The question is at which biaxial strain in the (100) plane the strain normal to the plane of In2O3 (C2/m) reaches 1.87 %, within 0.20 %. Calculations with PET-OMAD-S+D3(BJ) in UPET answer it. Runs could be performed at -2, -1, +1 and +2 % and at no other settings.

At -1 %, the first run yields 0.95 %. It is known that a crystal that is stretched in a plane usually gets thinner across it. As the current value is too low, the next run uses -2 % and gives 1.97 %. The search thus ends after two runs, the target of 1.87 % being met within the tolerance.